The task is to find the biaxial strain in the (100) plane that brings the band gap of AlGaInN3 (Cc) to 2.5 eV within 0.1 eV. I use HSE06@PBE in GPAW for each run. I did not relax the structures again, as this had been done beforehand with PBEsol. For the calculations, I am limited to -1.2, 0, +1.2 and +2.4 %.

The first run, at 0 %, gives 2.9 eV.
Too high. I need a second run to see which way to move, and at +1.2 % I obtain 2.7 eV.
I draw a straight line through the last two results. It meets the target near +2.4 %, so I run at +2.4 %, the closest setting, and get 2.5 eV.
The result lies within the tolerance, and I end the search.

The following table gathers the runs in sequence, from the first to the last.

| strain (%) | band gap (eV) |
|---|---|
| 0 | 2.9 |
| 1.2 | 2.7 |
| 2.4 | 2.5 |